Our goal here is a density of 4.925 g/cm³ for Mg2Cd2HgSe5 (P3m1), within 0.010 g/cm³. We vary the biaxial strain in the (11-20) plane and calculate each setting with PBE in VASP 6.6.1. We can only run calculations at -1.5, 0, +1.5 and +3 %, so those are the settings we have to work with.

Our first try is at 0 %, and it comes out at 4.999 g/cm³. Right now we are too high. Here the physics helps: stretching a crystal usually lowers its density. That points us to +1.5 %, which gives 4.925 g/cm³. We are within the tolerance now, so we can stop. In total it takes two runs.